### Searching among crystals that contain iodine for a target density

Which of 8 crystals that contain iodine has a density of 4.208 g/cm³, within 0.100 g/cm³? The density is calculated for one candidate at a time with PBE in VASP. The table below lists the known mean atomic mass of every candidate.

```
candidate,mean atomic mass (u)
Cd3I (P4/mmm),116.03
CuI (zinc blende),95.22
B6I (P6/mmm),27.39
BeI (rock salt),67.96
B2I3 (R-3c),80.46
CuGe3Sb2I (P-4m2),93.12
Ag2I3 (P-3m1),119.29
Li2HgI4 (P6/mmm),103.15
```

Earlier results for crystals that contain iodine show a tendency for the density to be higher when the mean atomic mass is higher. This is used to guide the selection. A first calculation for CuI yields 5.621 g/cm³. Because this is too high, the search moves to BeI, a crystal with a lower mean atomic mass of 67.96 u. Its result is 5.188 g/cm³. With the result above the target, we continue with B6I, whose mean atomic mass is lower at 27.39 u. It gives 2.561 g/cm³. For the wanted crystal, the guiding rule and the computed results point to a mean atomic mass in the range from 27.39 u to 67.96 u. None of the candidates not yet tried lies within that range, and so the search stops after the three runs. The nearest value we obtained was 5.188 g/cm³, for BeI.